For LaInCu2O4 (C2/m), which thickness of a film with (010) faces gives a mean nearest-neighbour distance of 1.901 Å? Within 0.001 Å is close enough. Calculations with r2SCAN in the unnamed plane-wave code will tell. Bear in mind that the runs are limited to 3.6, 5.5, 7.3 and 9.1 Å.

We start at 9.1 Å. The result is 1.913 Å. The first setting was the outermost one available. Its value was too high. So the remaining choices all lie on one side. We try 7.3 Å next and obtain 1.904 Å. The value moved towards the target but did not reach it. So we carry on to 3.6 Å. It gives 1.884 Å. Somewhere between 3.6 Å and 7.3 Å the target is reached. The next run, at 5.5 Å, gives 1.901 Å. This meets the target of 1.901 Å. We stop here.